Matching a target effective hole mass within crystals of space group R3m

Our aim is a crystal with an effective hole mass of 0.33 mₑ, within 0.06 mₑ, among 10 crystals of space group R3m. We calculate candidates one after the other with PBE+D3(BJ) in VASP 6.6.1. Earlier calculations give the band gap for each candidate, as the table lists.

| candidate | band gap (eV) |
|---|---|
| BaSiN2 | 0.76 |
| MnBi2Te2Se2 | 0.53 |
| LiYPCl | 1.87 |
| AuSbAsBr | 0.44 |
| LiAsNF | 1.46 |
| Zr2BrN2Cl | 1.60 |
| LiSbNF | 1.38 |
| MoSeS | 0.67 |
| SiPbN2 | 1.11 |
| Sc4SbAs3Te4Se8 | 0.32 |

The search relies on earlier results for crystals of space group R3m, in which a larger band gap mostly comes with a larger effective hole mass. First we calculate LiSbNF and obtain 1.67 mₑ. Too high. We therefore turn to Sc4SbAs3Te4Se8, whose band gap is smaller at 0.32 eV, and obtain 0.16 mₑ. The linear estimate through the last two points is a band gap of 0.44 eV. The nearest candidate still open is AuSbAsBr, with 0.44 eV. The result is 0.56 mₑ. With three runs complete, we find no crystal that meets the goal of 0.33 mₑ. The data and the guiding rule call for a band gap from 0.32 eV to 0.44 eV, and no untried candidate lies in that window. The closest we get is 0.16 mₑ, for Sc4SbAs3Te4Se8.